This section finds the strain along [11-20] under uniaxial stress at which NbS (NiAs type) has a Fermi velocity of 6.640 ×10⁵ m/s, within 0.010 ×10⁵ m/s. The runs use HSE06 in the unnamed code. Values can be obtained at -2.25, -1.5, -0.75 and 0 %, but not in between.

A first run is made at -2.25 %. The result is 6.499 ×10⁵ m/s. The opening run used the extreme setting at one end. Its result was too low. So the search moves inward to -1.5 %. This gives 6.566 ×10⁵ m/s.

A straight line through the last two points crosses the target at about -0.67 %. The run at -0.75 %, the nearest setting, gives 6.642 ×10⁵ m/s. That is within the tolerance, so no further run is needed.